The aim is to find the biaxial strain in the (0001) plane at which ZrHfN2 (P-6m2) has a volume per atom of 11.959 Å³, to within 0.020 Å³. Each trial setting is calculated with PET-OMAD-S using UPET 0.3.1. Runs are available at 0, +0.8, +1.6 and +2.4 % and at no other settings.

A first calculation at 0 % returns 11.533 Å³. The value obtained so far is too low. Since stretching a crystal usually gives it more volume, the next run uses +0.8 %, which gives 11.672 Å³. Fitting a straight line through the last two runs, we expect the target near +2.45 %. The closest setting available is +2.4 %, and there the result is 11.971 Å³. That is within the tolerance, and the search stops here, after three runs in total.

Below is a summary of all runs described in this section, in the order in which they were carried out.

| strain (%) | volume per atom (Å³) |
|---|---|
| 0 | 11.533 |
| 0.8 | 11.672 |
| 2.4 | 11.971 |